Let us find the biaxial strain in the (010) plane at which Si6Ge3Sn3N16 (P1) reaches a band gap of 4.14 eV, to within 0.01 eV. We try settings one at a time, calculating each with GPAW at the HSE06@PBE level. All crystal structures were first relaxed with r2SCAN, and the calculations were then done on those structures. For this exercise, a calculation can be done at -2.25, -1.5, -0.75 and 0 %, but not in between or beyond these values.

Our first try is at 0 %, and it comes out at 4.04 eV. We began at one end of the range and got a value below the target. The search can only continue in one direction now. Trying -0.75 % gives 4.10 eV.

The last two runs define a straight line that meets the target at around -1.25 %. At -1.5 %, the closest setting, we get 4.14 eV. That is close enough to the target of 4.14 eV, and we can stop.